**A step-by-step search among crystals that contain boron for a target minimum direct gap**

Here is our question. Which of 13 crystals that contain boron has a minimum direct gap of 4.39 eV, within 0.10 eV? We calculate the minimum direct gap for one candidate at a time, using HSE06 in VASP 6.6.1. Before these calculations, the structures were relaxed. The method used for that step was r2SCAN.

Each candidate has a known mean atomic mass. The following table lists them.

| candidate | mean atomic mass (u) |
|---|---|
| GaIn4BN6 (Cm) | 52 |
| BSb (wurtzite) | 66 |
| B2Te5 (I4/m) | 94 |
| BN (rock salt) | 12 |
| AlBP2 (R3m) | 25 |
| SrAl2B2S7 (R32) | 32 |
| FeB2 (Pnma) | 26 |
| GaB2N3 (P3m1) | 22 |
| VBO4 (I-4) | 21 |
| Ga2InBAs4 (Pm) | 71 |
| Ga3BP2N2 (P-4m2) | 39 |
| B7As2N5 (I-4m2) | 21 |
| B5As4P (R3m) | 38 |

The mean atomic mass is a good guide here. For crystals that contain boron, earlier results show that a higher mean atomic mass mostly means a smaller minimum direct gap. We choose candidates with this in mind.

Our first choice is B5As4P. For it we obtain 3.42 eV. The value lies below the target. The next candidate should have a lower mean atomic mass. AlBP2 has 25 u, and it gives 2.37 eV. With AlBP2, we got further from the target. The rule of thumb did not work here. Other things besides the mean atomic mass matter. The search goes on. Since the value is below the target, the search moves to a lower mean atomic mass. BN, at 12 u, yields 7.26 eV. The target is lower than this. We move to a crystal with a higher mean atomic mass. That is GaB2N3, at 22 u. The result is 3.64 eV. The result is below what we want. We turn to VBO4, which has a lower mean atomic mass of 21 u. Its calculation gives 4.40 eV. That is a match. The crystal meets the target of 4.39 eV, and the search ends after five runs.